Goal: a mean nearest-neighbour distance of 2.6766 Å for NbAl2Ni (I-4m2), within 0.0006 Å, by choosing the strain along [100] under uniaxial stress. Method: revTPSS, run in VASP 6.6.1. Runs are available only at -1, 0, +1 and +2 %.

First run: at 0 %, the result is 2.6717 Å. So far the value is too low. We know that stretching a crystal usually moves its atoms apart. The search therefore moves to +2 %. The result is 2.6779 Å. Between 0 % and +2 % the value crosses the target. So we choose +1 % next, which gives 2.6749 Å. The target, 2.6766 Å, falls between the results for +1 % and +2 %. These two settings are neighbours. Neither run comes within the tolerance. +2 % is closest, with 2.6779 Å. Linear interpolation puts the target at about +1.6 %.

For reference, the next table gathers all of these runs in the order in which they were done.

| strain (%) | mean nearest-neighbour distance (Å) |
|---|---|
| 0 | 2.6717 |
| 2 | 2.6779 |
| 1 | 2.6749 |